# Searching among crystals that contain chromium for a target maximum atomic spin moment

The aim is to find which of 9 crystals that contain chromium has a maximum atomic spin moment of 2.63 μB, within 0.05 μB. The maximum atomic spin moment is calculated for one candidate at a time with PBE in SIESTA 5.4.2. Earlier calculations provide the mean nearest-neighbour distance of each candidate, as listed below.

```
candidate   structure  mean nearest-neighbour distance (Å)
Cr2F5            C2/c                                 1.94
CrF2         P4_2/mnm                                 1.97
CrRuN2           P3m1                                 1.90
CaCrCl5          C2/c                                 2.40
TaCrN2         P4/mmm                                 2.13
BaCrS2         P4/nmm                                 2.59
CrPtO2           C2/m                                 1.99
CrTe        NiAs type                                 2.85
BaNbCrPbO6      F-43m                                 2.18
```

Earlier results for crystals that contain chromium show that those with a larger mean nearest-neighbour distance mostly have a larger maximum atomic spin moment. This was used to guide the choice of the next candidate.

1. CaCrCl5 is calculated first, with a result of 2.81 μB.
2. This is too high, so a crystal with a smaller mean nearest-neighbour distance is next: BaNbCrPbO6, whose mean nearest-neighbour distance is 2.18 Å. It gives 2.61 μB.

This is within the tolerance, and the search ended after two runs with this crystal.